This entry looks for a density of states near the Fermi level of 0.423 states/eV per atom, to within 0.040 states/eV per atom, among 10 crystals of space group I4/mmm that contain platinum, calculating one candidate at a time with r2SCAN in the unnamed code. The table below collects the mean nearest-neighbour distance of each candidate, known from previous calculations.

```
candidate	mean nearest-neighbour distance (Å)
Fe2CoPt5	2.71
Al2NiPt	2.52
AuPt3	2.81
TaPt2	2.74
Pt3W	2.75
ThPt2Si2	2.59
Al6CuPt2	2.52
Pt2BC2	1.73
Cu2PtRh	2.61
Al2Ni5Pt	2.53
```

For crystals of space group I4/mmm that contain platinum, past results show a larger mean nearest-neighbour distance usually together with a higher density of states near the Fermi level. Candidates are picked accordingly.

The search starts with Pt3W, whose density of states near the Fermi level comes out at 0.647 states/eV per atom. Too high. Next is ThPt2Si2, which has a smaller mean nearest-neighbour distance (2.59 Å), giving 0.451 states/eV per atom. Close enough to 0.423 states/eV per atom. This crystal is the one, found after two runs.